# Which of the crystals of space group P6_3/mmc has the wanted density

The task is to find, among 8 crystals of space group P6_3/mmc, a crystal whose density is 5.760 g/cm³ to within 0.090 g/cm³. The density is computed with PET-OMat-S in UPET, one crystal after another. As a guide we use the mean atomic mass, known for all candidates and listed below.

```
candidate,mean atomic mass (u)
Ti2AlSn,60
Ga2GeC,56
CaPb2,151
Ba3ReH7,55
TiRe2,140
NiHI,62
TiZnSn,77
NiAs,67
```

For crystals of space group P6_3/mmc, earlier results suggest a simple rule: a higher mean atomic mass usually means a higher density. We let this rule steer the search.

The first calculation, for Ti2AlSn, gives 5.364 g/cm³. As the value falls short of the target, the next candidate is chosen with a higher mean atomic mass. This is NiAs (67 u), which yields 6.452 g/cm³. A linear estimate from the last two points suggests a mean atomic mass near 63 u. The closest remaining candidate is NiHI, at 62 u, which gives 5.791 g/cm³. The search ends here, since this is the crystal we wanted.